### Locating the thickness of a film with (10-10) faces at which Ca2PbF6 (P-3m1) attains a target electron affinity

The aim is to find the thickness of a film with (10-10) faces that brings the electron affinity of Ca2PbF6 (P-3m1) to 2.249 eV with a tolerance of 0.060 eV. Calculations are carried out at the PBE level in Quantum ESPRESSO. No settings other than 3.5, 7, 10.4 and 13.9 Å were included in the calculations.

The first calculation, at 13.9 Å, gives 1.942 eV. Because the first run, performed at the limiting setting, fell short of the target, the search is confined to one side, and 7 Å is evaluated next, yielding 2.286 eV. This value meets the target within the tolerance, and no further calculations are required.